Goal: among 11 films that contain tantalum, a crystal with a work function of 4.306 eV (within 0.060 eV). Each candidate was run singly with PBEsol in VASP 6.6.1.

Known from previous calculations, the mean nearest-neighbour distance of the candidates was as follows.

```json
[
  {"candidate": "TaN(10-11)", "crystal structure": "P-62m", "film": "7.3 Å", "mean nearest-neighbour distance (Å)": 2.0339},
  {"candidate": "TaMo(110)", "crystal structure": "CsCl type", "film": "13.6 Å", "mean nearest-neighbour distance (Å)": 2.7292},
  {"candidate": "TaSi2(0001)", "crystal structure": "P6_222", "film": "8.7 Å", "mean nearest-neighbour distance (Å)": 2.5777},
  {"candidate": "TaNbW2Si8(010)", "crystal structure": "Cmm2", "film": "4.0 Å", "mean nearest-neighbour distance (Å)": 2.4913},
  {"candidate": "TiTaAl2(110)", "crystal structure": "Pmmm", "film": "9.3 Å", "mean nearest-neighbour distance (Å)": 2.7540},
  {"candidate": "CaMgTa2N4(110)", "crystal structure": "–", "film": "9 Å, Ca at the surface", "mean nearest-neighbour distance (Å)": 2.1152},
  {"candidate": "TaSiGe(0001)", "crystal structure": "P3_212", "film": "4.4 Å", "mean nearest-neighbour distance (Å)": 2.5470},
  {"candidate": "TaW6(10-10)", "crystal structure": "R-3", "film": "6.8 Å", "mean nearest-neighbour distance (Å)": 2.6356},
  {"candidate": "LiTaO2(11-20)", "crystal structure": "P6_3/mmc", "film": "5.8 Å", "mean nearest-neighbour distance (Å)": 1.9563},
  {"candidate": "TaNbCN(11-20)", "crystal structure": "R-3m", "film": "6.3 Å", "mean nearest-neighbour distance (Å)": 2.0885},
  {"candidate": "HfTaCN(11-20)", "crystal structure": "R3m", "film": "9.5 Å", "mean nearest-neighbour distance (Å)": 2.1439}
]
```

For films that contain tantalum, earlier results showed mean nearest-neighbour distance and work function rising together: where the mean nearest-neighbour distance was larger, the work function was mostly larger as well. The candidates were chosen accordingly. The first crystal calculated was TaW6(10-10), with a result of 4.604 eV. To bring the value down toward the target, a smaller mean nearest-neighbour distance was tried: TaSiGe(0001), at 2.5470 Å, which gave 4.338 eV. The value fell within the tolerance, so the search ended with this crystal.